### Searching crystals that contain fluorine for a wanted band gap

Our task is to find, among 13 crystals that contain fluorine, a crystal whose band gap is 3.2 eV, within 0.3 eV. We use AM05 in ABINIT and calculate one candidate after another.

The table below lists the mean nearest-neighbour distance for each candidate, taken from earlier calculations.

```
candidate                  mean nearest-neighbour distance (Å)
BaAgF3 (cubic perovskite)                               2.4466
BaLiF3 (cubic perovskite)                               2.1613
CdF2 (fluorite)                                         2.3410
SnF2 (fluorite)                                         2.5244
AlF3 (ReO3 type)                                        1.8053
KBaF3 (cubic perovskite)                                2.5284
RbHgF3 (cubic perovskite)                               2.4752
Al2GaF9 (P-3m1)                                         1.8139
AgF (rock salt)                                         2.4615
BaNaF3 (cubic perovskite)                               2.2902
PbF2 (fluorite)                                         2.5679
ScF3 (ReO3 type)                                        2.0188
GaF3 (ReO3 type)                                        1.8911
```

To choose well, we use what earlier results show for crystals that contain fluorine, namely that a larger mean nearest-neighbour distance mostly comes with a smaller band gap. Our first candidate, AgF, gives 0.0 eV. The value is below the target. We move to a smaller mean nearest-neighbour distance and pick BaLiF3, with 2.1613 Å, which gives 6.6 eV. With a straight line through the last two results, the target should be at a mean nearest-neighbour distance of about 2.3159 Å. Nearest to that among the rest is CdF2, at 2.3410 Å, which gives 3.0 eV. We have found our crystal, so the search is finished.